## A search of crystals of three elements for a given refractive index at 589 nm with excitons

Calculations with HSE06+BSE in VASP are used to search 9 crystals of three elements for one with a refractive index at 589 nm with excitons of 1.894, within 0.020. Only one candidate is calculated at a time. Before the values were computed, the structures were relaxed with r2SCAN+D3(BJ). Values of mean atomic mass, already available for all candidates, are listed here.

| candidate | mean atomic mass (u) |
|---|---|
| GaH2N (P3m1) | 21 |
| LiC2N3 (Cmcm) | 12 |
| AgC2N3 (Cmcm) | 29 |
| ZrMo2O8 (C2/m) | 37 |
| AuC2N3 (Cmcm) | 44 |
| ZnH6C2 (P2_1/c) | 11 |
| CuC2N3 (Cmcm) | 22 |
| InH2N (P3m1) | 33 |
| AlH2N (P3m1) | 11 |

The selection is guided by earlier results for crystals of three elements, in which a higher mean atomic mass mostly accompanies a higher refractive index at 589 nm with excitons.

1. A first calculation is made for CuC2N3, giving 2.435.
2. As the result is too high, ZnH6C2 is taken next, its mean atomic mass of 11 u being lower. The calculation gives 1.885.

The search is concluded here, as this crystal gives the required value.